## Finding the strain along [0001] under uniaxial stress that gives ZrHfWC (P-6m2) a target density

At which strain along [0001] under uniaxial stress does the density of ZrHfWC (P-6m2) reach 11.86 g/cm³, within 0.01 g/cm³? You answer this with PET-OMat-S calculations in UPET. For this task, you pick your runs from -3, -2, -1 and 0 % and from nothing else.

The search begins at 0 %, which gives 11.71 g/cm³. The current value is too low. From physics we know that stretching a crystal usually lowers its density, so −1 % is the sensible next choice. It yields 11.78 g/cm³. A straight line through the last two runs reaches the target at about −2.1 %. The nearest available setting is −2 %, which gives 11.84 g/cm³. That step helps but falls short, so you go on to −3 %, which yields 11.90 g/cm³. The target of 11.86 g/cm³ lies between the results for −3 % and −2 %, which are neighbours among the available settings. Neither result falls within the tolerance, so the search ends without a match. The closest is −2 % with 11.84 g/cm³, and linear interpolation puts the target at about −2.3 %.